The question addressed here is at which biaxial strain in the (0001) plane the volume per atom of Ga5In2P7 (R3m) reaches 22.17 Å³, within 0.05 Å³, and calculations with UPET at the PET-OMat-S level are used to answer it. Calculations are available only at -1.5, -0.75, 0, +0.75 and +1.5 %, so the answer has to be drawn from these settings.

The first run, at 0 %, gives 22.43 Å³.

The result so far was too high, and since stretching a crystal usually gives it more volume, the next run used -1.5 %, which gave 21.91 Å³.

Linear estimation from the two most recent results places the target near -0.75 %. The closest setting on offer is -0.75 %, where the result is 22.17 Å³.

The search is complete after three runs: -0.75 % gives 22.17 Å³, which meets the target.